Search over strain along [0001] under uniaxial stress for HfTaVC3 (P-3m1): the uniaxial stress should come to 7.3 GPa within 0.7 GPa. Calculations: PBE, GPAW. The available settings are -1.6, -0.8, +0.8 and +1.6 %, and no runs can be made at other values.

Initial setting -1.6 % gives -7.2 GPa. So far the result is too low. Because more stretching needs more tensile stress, the search moves to +0.8 %. The result there is 3.5 GPa. The last two points put the target near +1.65 % on a straight line. Run at +1.6 %, the nearest available, gives 6.8 GPa. That lies close enough to the target of 7.3 GPa, and the search stops here after three runs.

Each run from the text above is listed below in the sequence in which it was done.

```
strain (%)  uniaxial stress (GPa)
-1.6                         -7.2
0.8                           3.5
1.6                           6.8
```